At which pressure does the mean nearest-neighbour distance of HfPbSO2 (P4/mmm) come to 2.28 Å, within 0.01 Å? I answered this with calculations using PBE in the unnamed code. Only 0, 3, 6 and 12 GPa can be used as settings.

The first run, at 0 GPa, gives 2.35 Å. At this point the result was too high. It is known that pressure usually brings the atoms closer together, so the next run used 6 GPa and gave 2.31 Å. A straight line through the last two runs reaches the target at about 10.5 GPa. The nearest available setting is 12 GPa, which gives 2.28 Å. This is within the tolerance of the target, so I stopped the search here.